Goal: a density of 5.328 g/cm³ (within 0.006 g/cm³) for YSc4InN6 (Cm), to be reached by adjusting the strain along [010] under uniaxial stress. All runs used r2SCAN in VASP. Only the settings -4.5, -3, -1.5 and 0 % were available for runs.

First run at -3 %: 5.366 g/cm³.

Result too high. Because stretching a crystal usually lowers its density, the search moved to -1.5 %, which returned 5.329 g/cm³. That met the target within the tolerance. The search was closed after two runs.